The goal is to find, among 14 crystals of three elements, one with a band gap of 3.9 eV to within 0.2 eV. We compute the band gap candidate by candidate, using PBE0 in PySCF. Just so it's clear where the structures come from, they had been relaxed with PBEsol beforehand, not with the method used for these values.

The table gives the mean atomic mass for all the candidates, known beforehand.

| candidate | mean atomic mass (u) |
|---|---|
| ZnSnAs2 (I-42d) | 83 |
| CaZn2As2 (P-3m1) | 64 |
| Sr4Te3S (Pm-3m) | 96 |
| VAlC2 (P6_3mc) | 25 |
| InCuSe2 (I-42d) | 84 |
| Zn4TeSe3 (Pmm2) | 78 |
| Hg4TeSe3 (P-43m) | 146 |
| SnPb3S4 (P4/mmm) | 109 |
| BaTiO3 (cubic perovskite) | 47 |
| K4ICl3 (Pm-3m) | 49 |
| Cd2TeS (P-4m2) | 96 |
| Al3SbAs2 (I-4m2) | 59 |
| Hg4Se3S (P-43m) | 134 |
| CsK3Br4 (Pm-3m) | 71 |

So for crystals of three elements, earlier results say the mean atomic mass and the band gap mostly move in opposite directions. A higher mean atomic mass tends to mean a smaller band gap, and we pick on that basis.

First up is SnPb3S4, at 0.5 eV.

This undershoots. The search turns to BaTiO3, whose mean atomic mass is lower at 47 u. The result is 3.9 eV.

Here we have it: this crystal is the one we wanted.